For Li2CN2 (I4/mmm), the biaxial strain in the (001) plane is to be found at which the band gap comes to 3.572 eV ± 0.008 eV. Each setting is calculated with PBEsol in Quantum ESPRESSO. The possible settings for a run are limited to -3, -1.5, 0, +1.5 and +3 %, so the answer has to be found among these values.

The first run, at -3 %, gives 3.732 eV. The value obtained at the extreme setting used first is too high. This leaves only the settings on one side to be examined, beginning with 0 %, for which the calculation gives 3.646 eV. A straight line through the last two runs reaches the target at about +2.6 %. The nearest available setting is +3 %, which gives 3.576 eV. The deviation from the target is now within the tolerance. The search therefore ends after three runs.